The question is at which share of Br replaced by I the longitudinal speed of sound of CsBr (CsCl type) reaches 2.279 km/s, within 0.020 km/s. I answered it with PET-OMAD-S calculations in UPET 0.3.1. The available settings for runs are 0, 25, 75 and 100 %, and no others.

Run one, at 0 %: 2.434 km/s. With the first run at the limit of the range giving a value that was too high, every remaining setting lies on one side of it. Next in line was 25 %, which gave 2.346 km/s. Right direction, too short a step. Going further, to 100 %, gives 2.203 km/s. From a straight line through the last two points, the target falls at about 60 %. At 75 %, the nearest setting, the result is 2.242 km/s. Between the neighbouring settings 25 % and 75 %, the result crosses 2.279 km/s, but neither one is within the tolerance. So no available setting meets the target. The closest result is 2.242 km/s, from 75 %. Linear interpolation puts 2.279 km/s at about 57 %.